Sought among 10 crystals that contain indium: a band gap of 1.742 eV, within 0.050 eV. Candidates are calculated one at a time with r2SCAN in GPAW 26.7.0. Known mean atomic mass of each candidate:

<table>
<tr><th>candidate</th><th>structure</th><th>mean atomic mass (u)</th></tr>
<tr><td>YSc4InN6</td><td>C2/m</td><td>38.97</td></tr>
<tr><td>InCuAg2</td><td>P3m1</td><td>98.53</td></tr>
<tr><td>ScIn3</td><td>Cu3Au type</td><td>97.35</td></tr>
<tr><td>ZnIn2Te3Se</td><td>Cm</td><td>108.11</td></tr>
<tr><td>Sc3Al2InN6</td><td>C2</td><td>32.31</td></tr>
<tr><td>Al2In4B2Sb3As5</td><td>C2</td><td>79.67</td></tr>
<tr><td>InAuSn2</td><td>P-6m2</td><td>137.30</td></tr>
<tr><td>AlInAsN</td><td>P3m1</td><td>57.68</td></tr>
<tr><td>AlInSe3</td><td>Cm</td><td>75.74</td></tr>
<tr><td>InCuAg4Sn2</td><td>Pm</td><td>105.91</td></tr>
</table>

In earlier results for crystals that contain indium, mean atomic masses and band gaps mostly move in opposite directions: a higher mean atomic mass usually means a smaller band gap. This guides the choice.

Candidate 1 is AlInSe3, with a band gap of 1.097 eV.

Since the target is undershot, the next candidate is YSc4InN6, whose mean atomic mass is lower at 38.97 u, and it returns 1.202 eV.

Below the target, so a lower mean atomic mass is tried next. Sc3Al2InN6, at 32.31 u, gives 1.740 eV.

This crystal is the one looked for, and the search ends here.